The aim is to find the share of S replaced by Se at which Bi3SbTe3S3 (Cm) has a band gap of 0.33 eV (tolerance 0.01 eV). Calculations were run with PBE+D3 in CP2K. The available settings are limited to 0, 33.3, 66.7 and 100 %.

A first calculation at 0 % returns 0.53 eV. The first run used a setting at one end of the available range, and its value was too high. Only settings on one side therefore remain, and the next is 66.7 %, which gives 0.33 eV. As this is close enough to the target of 0.33 eV, no further runs were needed.